**Ge2TeSe (P4/mmm): setting the density by changing the pressure**

This search looks for the pressure at which the density of Ge2TeSe (P4/mmm) comes to 6.205 g/cm³, within 0.010 g/cm³. Each run uses r2SCAN in GPAW 26.7.0. Only the values 0, 0.5, 1, 1.5 and 2 GPa can be sampled in the calculations.

The starting point is 1 GPa. It gives 6.110 g/cm³.

The value so far is too low. We know that pressure raises the density. The next run therefore used 2 GPa. It gave 6.206 g/cm³. This value is close enough to the target. The search is complete after two runs.